Using PET-MAD-S 1.6+D3(BJ) in UPET, we determine the pressure at which Al2O3 (R-3c) attains a lattice thermal conductivity at 300 K of 49 W/(m K), to within 1 W/(m K). We compute this quantity only at 0, 5, 10, 15 and 20 GPa.

A first calculation at 0 GPa gives 35 W/(m K). Because the first run sits at an extreme setting and its value falls short of the target, every remaining candidate lies on one side. The next run uses 5 GPa and yields 42 W/(m K).

Drawing a straight line through the two latest results places the target at about 10.0 GPa. At the nearest setting, 10 GPa, we find 49 W/(m K). The result meets the tolerance, and no further runs are needed.